## Which share of Se replaced by S gives MgSe (zinc blende) the wanted lattice parameter a

PBEsol calculations in VASP 6.6.1 are used to find the share of Se replaced by S that gives MgSe (zinc blende) a lattice parameter a of 5.798 Å. A result within 0.010 Å counts as a match. Only 0, 25, 50 and 100 % can be used as settings.

At 0 %, the first result is 5.936 Å. The first run sat at the edge of the available settings. It came out too high. Settings on only one side are left to try. The run with 25 % gives 5.863 Å.

By a straight line through the last two results, the target lies at about 47 %. 50 % is the nearest setting that can be used. It gives 5.791 Å. That is within the allowed distance from 5.798 Å. The search is complete.

Runs, in the order performed:

| share replaced (%) | a (Å) |
|---|---|
| 0 | 5.936 |
| 25 | 5.863 |
| 50 | 5.791 |